At which pressure does the Young's modulus of BN (zinc blende) reach 804.13 GPa, within 4.00 GPa? PET-OMAD-S calculations in UPET answer this. Calculations are available only at the following settings: 0, 5, 10 and 20 GPa.

The first run, at 0 GPa, gives 772.88 GPa. Because the first setting lay at the limit of the range and the value came out too low, only one side is left to search. The run at 10 GPa gives 812.45 GPa. The runs at 0 GPa and 10 GPa lie on either side of the target. At 5 GPa, in between, the value is 793.21 GPa. Neither 5 GPa nor 10 GPa gives a result within the tolerance, although the target of 804.13 GPa lies between their results and no setting exists between them. The closer of the two is 10 GPa, with 812.45 GPa. Linear interpolation puts the target near 7.8 GPa.